The aim was to find the biaxial strain in the (11-20) plane at which the mean nearest-neighbour distance of MgAl2C2 (P-3m1) reached 2.0522 Å, within 0.0020 Å. This was done with LDA calculations in GPAW 26.7.0. Only the settings -2.4, -1.6, -0.8 and 0 % were available for the runs.

A first run was made at 0 % and gave 2.0849 Å. At this stage the result was too high. It is known that stretching a crystal usually moves its atoms apart, so the search moved to -0.8 %. There the value was 2.0736 Å. A linear estimate from the last two runs put the target at about -2.32 %, so the next run was made at the nearest available setting, -2.4 %. It gave 2.0516 Å. Since this fell within the tolerance, the search stopped after three runs.

All runs described above are listed below in the order in which they were carried out.

```
strain (%),mean nearest-neighbour distance (Å)
0,2.0849
-0.8,2.0736
-2.4,2.0516
```